This memo describes a search for the thickness of a film with (10-10) faces at which ZnSe (wurtzite) has an electron affinity of 3.61 eV, with a tolerance of 0.03 eV. The calculations use HSE06@PBE in GPAW 26.7.0. Structural relaxation was carried out in advance with PBEsol, not with the method used for the values reported here. Only the following settings can be evaluated: 3.4, 6.9, 10.3 and 13.8 Å.

The starting point is 3.4 Å. The result there is 3.10 eV.

The first run used the setting at one end of the available range, and its result was too low. Only settings on one side therefore remain, and the next run uses 6.9 Å. It gives 3.48 eV.

As the last step was in the right direction but too small, the setting is advanced to 13.8 Å. The result is 3.67 eV.

Since the target is bracketed by the runs at 6.9 Å and 13.8 Å, an intermediate setting of 10.3 Å is chosen. The result is 3.59 eV.

This is within the tolerance of the target, and the search ends.